**Search for a target minimum direct gap among crystals that contain gallium**

The aim was to find which of 8 crystals that contain gallium has a minimum direct gap of 0.590 eV, within 0.100 eV. Candidates were calculated one after another using r2SCAN+D3(BJ) in VASP 6.6.1. All structures were first relaxed with PBEsol, a method other than the one used here.

For all candidates, the mean atomic mass is known in advance, as listed below.

| candidate | mean atomic mass (u) |
|---|---|
| GaIn2N3 (Cmcm) | 56.9 |
| GaIn3P4 (P-43m) | 67.3 |
| GaAs (wurtzite) | 72.3 |
| AlGa2N3 (P6_3mc) | 34.7 |
| Ga3InN4 (P-43m) | 47.5 |
| GaAlN2 (Pmc2_1) | 31.2 |
| Ga2O3 (R-3c) | 37.5 |
| GaIn3Cu4O8 (P2/m) | 49.8 |

In earlier results for crystals that contain gallium, crystals whose mean atomic mass is higher mostly have a smaller minimum direct gap. We rely on this trend when selecting candidates.

For the first candidate, GaIn3Cu4O8, the minimum direct gap came out as 0.776 eV. The last result exceeded the target. We therefore moved to a higher mean atomic mass and calculated GaIn2N3 (56.9 u), obtaining 0.575 eV. It is therefore the crystal that was looked for. The search required two runs.